Our target is a longitudinal speed of sound of 6.269 km/s, with a tolerance of 0.200 km/s, somewhere among 14 crystals of three elements. We calculate the candidates one by one with r2SCAN in the unnamed plane-wave code. We already have the mean atomic mass for all candidates, as listed here.

| candidate | mean atomic mass (u) |
|---|---|
| LiCoO2 (R-3m) | 24.5 |
| CrReO4 (P-43m) | 50.4 |
| CuBiO2 (R-3m) | 76.1 |
| Ge2N2O (Cmc2_1) | 37.9 |
| Ti3CdC (Pm-3m) | 53.6 |
| LiAuGe (P6_3/mmc) | 92.2 |
| RbGeI3 (cubic perovskite) | 107.8 |
| LiAgO (I4/mmm) | 43.6 |
| AgGaS2 (P3m1) | 60.4 |
| ZnHg2Te3 (Imm2) | 141.6 |
| InPS4 (I-4) | 45.7 |
| InCuO2 (P6_3/mmc) | 52.6 |
| FeSbI (Pmn2_1) | 101.5 |
| ZrHfBe10 (P6/mmm) | 30.0 |

The search is guided by a trend seen in earlier results for crystals of three elements. Those with a higher mean atomic mass mostly have a lower longitudinal speed of sound.

For the first candidate, InCuO2, the calculation gives 5.501 km/s. Too low, so we choose a lower mean atomic mass. The next candidate is Ge2N2O (37.9 u), which gives 6.163 km/s. Since this matches 6.269 km/s within the tolerance, the search ends with this crystal.